**Finding the pressure that gives ReMoS4 (P-3m1) a target density**

This search asks which pressure gives ReMoS4 (P-3m1) a density of 6.7 g/cm³, within 0.1 g/cm³. The calculations are done with PBE+D3(BJ) in GPAW. Runs can be done at 0, 2, 4 and 6 GPa, but not at any setting in between or beyond.

At 4 GPa, the first result is 7.1 g/cm³. Physics helps here: pressure raises the density. As the current value is too high, we move to 0 GPa. The result is 6.7 g/cm³. That meets the target of 6.7 g/cm³. The search is complete after two runs.